# Search among crystals of space group R3c for a target shear modulus

Of 11 crystals of space group R3c, one was sought with a shear modulus of 58 GPa, within 2 GPa. The shear modulus was calculated candidate by candidate, using MACE-MPA-0 in MACE.

Earlier calculations had given the formation energy for every candidate. These values are listed below.

```
candidate  formation energy (eV/atom)
CuGeSe3                        −0.053
NaNbO3                         −2.586
MgHfO3                         −3.344
ScInO3                         −2.680
AlInSe3                        −0.586
GdGaO3                         −2.775
NaTaO3                         −2.812
TiInO3                         −2.322
AlInS3                         −0.736
LiBiO3                         −1.356
ZrCdO3                         −2.551
```

Earlier results for crystals of space group R3c showed that those with a higher formation energy mostly had a lower shear modulus. This guided the choice of candidates.

A first calculation on AlInS3 gave a shear modulus of 32 GPa.

Result too low. Moved to a lower formation energy with TiInO3 (−2.322 eV/atom): 51 GPa.

A straight line through the last two results put the target at a formation energy of about −2.906 eV/atom. Of those left, NaTaO3 came nearest (−2.812 eV/atom) and gave 72 GPa.

The last two results, joined by a straight line, placed the target near a formation energy of −2.485 eV/atom. The nearest candidate left, ZrCdO3 at −2.551 eV/atom, was run next and gave 59 GPa.

That matched the target of 58 GPa within the tolerance, and the search among crystals stopped here.